The aim was to find the pressure at which the density of MgB2 (P6/mmm) reached 2.775 g/cm³, within 0.020 g/cm³. Calculations with WC in SIESTA 5.4.2 were used to answer this. The workflow allowed runs at 0, 5, 10 and 20 GPa and at no other settings.

The search began at 0 GPa, which gave 2.621 g/cm³.

Because pressure raises the density, a result that was too low indicated which side to search next. The workflow ran 10 GPa and obtained 2.784 g/cm³. The result lay close enough to the target of 2.775 g/cm³, so the search stopped here.